This section describes a search for the strain along [0001] under uniaxial stress that brings the minimum direct gap of InSe (P-6m2) to 0.38 eV, within a tolerance of 0.01 eV. All runs used LDA in FLEUR MaX-R8.1. The crystal structures used here had been relaxed beforehand with HSE06+D3. The setting can take only the values 0, +0.8, +1.6 and +2.4 %, and no other values were available for the calculations.

Starting at 0 %, we obtain 0.22 eV. Because the first run was made at an extreme setting and its value came out too low, the search can move in one direction only. With +1.6 %, the result is 0.33 eV. A straight line through the last two runs reaches the target at about +2.33 %. The nearest available setting is +2.4 %, which gives 0.39 eV. This is within the tolerance of the target, and the search ends here.